### Screening crystals that contain zirconium by Fermi velocity

Among 14 crystals that contain zirconium, the aim was to find one whose Fermi velocity is 2.8 ×10⁵ m/s, give or take 0.2 ×10⁵ m/s. Each candidate was calculated in turn with r2SCAN+SOC, using the unnamed code. Earlier calculations already give us the volume per atom for every candidate, listed here:

```
candidate,volume per atom (Å³)
ZrHfCN (R3m),12.31
ZrTiCN (R3m),11.21
ZrC2 (P6/mmm),9.83
Zr2S (CdI2 type),20.33
ZrHf2N (Cmmm),17.62
ZrTaCN (R3m),11.65
ZrN (rock salt),12.06
ZrHfN2 (R-3m),11.83
ZrP2 (P6/mmm),16.38
ZrTaC2 (R-3m),11.98
ZrNbCN (R3m),11.74
ZrNbC2 (R-3m),12.08
ZrAg (P4/nmm),20.00
Zr2N (CdI2 type),16.42
```

Among crystals that contain zirconium, a larger volume per atom usually goes with a lower Fermi velocity, at least in earlier results. That steered which candidates I picked.

I started with ZrNbCN, which came out at 6.7 ×10⁵ m/s. Since the result is above the target, I picked Zr2N, whose volume per atom is larger, at 16.42 Å³. It came out at 2.7 ×10⁵ m/s. With 2.7 ×10⁵ m/s, Zr2N is within range of 2.8 ×10⁵ m/s, which ended the search after two runs.